The search is for a crystal among 10 crystals that contain cadmium whose formation energy is −1.047 eV/atom within 0.050 eV/atom. Calculations with PBE in the unnamed plane-wave code are done for one candidate at a time.

For each candidate, the mean atomic mass is already available:

```
candidate      structure  mean atomic mass (u)
Cd3TeS2             P3m1                 88.16
CdSnPb4Te6         P-3m1                152.13
Cr3AlCd2S8          R-3m                 47.45
CdHgPb3Se5          Imm2                132.95
Cd2PbSe2S          P-3m1                103.67
ScCd2SbO6          Fm-3m                 48.75
Zn4Cd2TeSe2S3         Cm                 72.34
Cd3P2              Pn-3m                 79.84
ZnCdSiO4            Pmma                 38.55
Zn2CdO3               Cm                 48.53
```

Since earlier results for crystals that contain cadmium show that a higher formation energy is mostly found together with a higher mean atomic mass, the candidates were chosen accordingly.

The search begins with CdHgPb3Se5. Its formation energy comes out as −0.374 eV/atom. To bring the result down, Cd3TeS2 was tried, having a lower mean atomic mass of 88.16 u. It gives −0.550 eV/atom. The value is too high. A candidate with a lower mean atomic mass, ScCd2SbO6 at 48.75 u, was calculated next and yields −1.562 eV/atom. A linear estimate from the last two results places the target near a mean atomic mass of 68.81 u. The closest remaining candidate is Zn4Cd2TeSe2S3, at 72.34 u, which gives −0.630 eV/atom. No crystal meeting the criterion was identified in four runs. The required mean atomic mass is estimated to lie between 48.75 u and 72.34 u, judging from the results obtained and the rule followed in the search. None of the candidates not yet computed has a value in that range. The best result was recorded for Zn4Cd2TeSe2S3: −0.630 eV/atom.